The task is to find the biaxial strain in its plane at which the mean nearest-neighbour distance of TaSnSeS3 (single layer) reaches 2.4821 Å, within 0.0007 Å. We answer this with PBEsol calculations in Quantum ESPRESSO 7.5. Only the settings 0, +1, +2 and +4 % can be used for runs.

At +2 %, the first calculation gives 2.4837 Å.

The next run uses +1 %. It was chosen because the value so far is too high and because stretching a crystal usually moves its atoms apart. The result is 2.4804 Å.

The target of 2.4821 Å lies between the results for +1 % and +2 %, which are neighbouring settings, but neither result is within the tolerance. The closer of the two is +2 %, with 2.4837 Å. A straight line between the two results reaches the target at about +1.5 %.